Using VASP 6.6.1 with PBEsol, volume per atom is calculated candidate by candidate to find which of 8 crystals of space group R-3m reaches 12.7 Å³ within 0.7 Å³.

Known values of mean atomic mass for all candidates are given in the following table.

```
candidate   mean atomic mass (u)
Na3Ag2F5                      38
HfTi4N5                       44
Bi                           209
YGaN2                         47
Mn2GaCo4Pb                    78
Nb2CN                         53
In2Ni3Se2                     81
SrPbI2F2                      98
```

Earlier results for crystals of space group R-3m indicate that those with a higher mean atomic mass mostly have a larger volume per atom, which is used to guide the search.

First in line is Bi, with a volume per atom of 34.4 Å³. Next is Mn2GaCo4Pb, whose mean atomic mass of 78 u is lower. Its result is 12.4 Å³. Matching the target of 12.7 Å³, this crystal is the one sought, found after two runs.